We search 15 sulfur-doped crystals that contain nitrogen for a substitution energy of 3.444 eV, allowing a deviation of 0.200 eV. The calculations, one candidate at a time, use SevenNet-l3i5 in SevenNet 0.13.0.

Before starting, we gather the distance to the site's neighbours of each candidate from earlier calculations in the following table.

```
candidate  crystal structure                     defect  mean distance to neighbours (Å)
BN                  wurtzite  S-doped, cell of 36 atoms                             1.85
YScAlN3                 P3m1  S-doped, cell of 24 atoms                             2.42
Sc3InN4                 Fmmm  S-doped, cell of 32 atoms                             2.47
Si3Ge3N8                 P-6  S-doped, cell of 28 atoms                             2.16
Nb2N                   P-31m  S-doped, cell of 27 atoms                             2.35
GaIn3N4                 P3m1  S-doped, cell of 32 atoms                             2.46
Al6C3N2                 R-3m  S-doped, cell of 33 atoms                             2.33
Ti4NbN5                 C2/m  S-doped, cell of 30 atoms                             2.35
ScAl2N3                P-3m1  S-doped, cell of 36 atoms                             2.35
GaN              zinc blende  S-doped, cell of 32 atoms                             2.26
Zr4C3N                  R-3m  S-doped, cell of 32 atoms                             2.52
Si5GeN8                  I-4  S-doped, cell of 28 atoms                             2.15
Ca3SbN                 Pm-3m  S-doped, cell of 35 atoms                             3.44
ScGaN2                  R-3m  S-doped, cell of 28 atoms                             2.45
Hf5C2N3                 R-3m  S-doped, cell of 30 atoms                             2.45
```

For sulfur-doped crystals that contain nitrogen, earlier results suggest that a larger distance to the site's neighbours mostly goes with a lower substitution energy. This trend helps us decide which candidate to try next.

We begin the search with S-doped Nb2N, obtaining a substitution energy of 1.741 eV. The result lies below the target. Following the rule of thumb, we pick a crystal whose distance to the site's neighbours is smaller, namely S-doped BN (1.85 Å), and obtain 4.031 eV. From the last two results, a linear estimate gives a distance to the site's neighbours of roughly 1.98 Å. Among the candidates left, S-doped Si5GeN8 is nearest with 2.15 Å. The result is 3.481 eV. The search among the crystals is complete, since this one meets the target of 3.444 eV.